Worked example: tuning the in-plane stress of SrPSe3 (P2_1/c) through the biaxial strain in the (001) plane

Problem: at which biaxial strain in the (001) plane does the in-plane stress of SrPSe3 (P2_1/c) reach 0.528 GPa, within 0.050 GPa? We answer this with PBE calculations in GPAW 26.7.0. Calculations are available only at the following settings: -1.5, -0.75, +0.75 and +1.5 %.

A first calculation at -1.5 % returns -0.549 GPa.

So far the result is too low. We know that more stretching needs more tensile stress. Following that, the next run uses +0.75 % and yields 0.264 GPa.

Next, a straight line through the two latest points suggests about +1.48 %. The nearest available choice, +1.5 %, yields 0.517 GPa.

That value lies close enough to the target of 0.528 GPa, and the search stops after three runs.